### Screening crystals of space group Cm by effective electron mass

The search looks among 9 crystals of space group Cm for one with an effective electron mass of 0.17 mₑ ± 0.01 mₑ. Candidates are calculated one by one with LDA in SIESTA. Lattice parameters and atomic positions were fixed at the values from an r2SCAN+D3(BJ) relaxation.

Earlier calculations give the band gap of each candidate, listed below.

| candidate | band gap (eV) |
|---|---|
| MgSn5O6 | 0.7 |
| Ga3InSe4 | 0.6 |
| SnSeS | 0.7 |
| Ga2TeSe | 1.0 |
| ZnCdBr2Cl2 | 3.0 |
| Ga6Te4SeS | 0.9 |
| Ga3In3Te2Se4 | 0.4 |
| Ga2InSe3 | 0.5 |
| In6Se5S | 0.3 |

Earlier results show a trend for crystals of space group Cm. Those whose band gap is larger mostly have a larger effective electron mass, and this guides the selection. For In6Se5S, the first candidate, the effective electron mass comes out at 0.07 mₑ. That is too low, so a crystal with a larger band gap comes next: Ga2TeSe, with a band gap of 1.0 eV. It gives 0.17 mₑ. This crystal meets the target of 0.17 mₑ, and the search stops here.